# Finding the biaxial strain in the (001) plane that gives TaNbO5 (P2/m) a chosen strain normal to the plane

This section finds the biaxial strain in the (001) plane at which TaNbO5 (P2/m) has a strain normal to the plane of -0.7 %, within 0.2 %. The runs use PBEsol in VASP. The calculations cover only the settings -1.5, -0.75, +0.75 and +1.5 %.

The search starts at -0.75 %. This gives 1.0 %. The next run uses +0.75 % and gives -0.7 %. This choice follows from the last result, which was too high, and from the fact that a crystal that is stretched in a plane usually gets thinner across it. This meets the target of -0.7 % within the tolerance. The search is complete.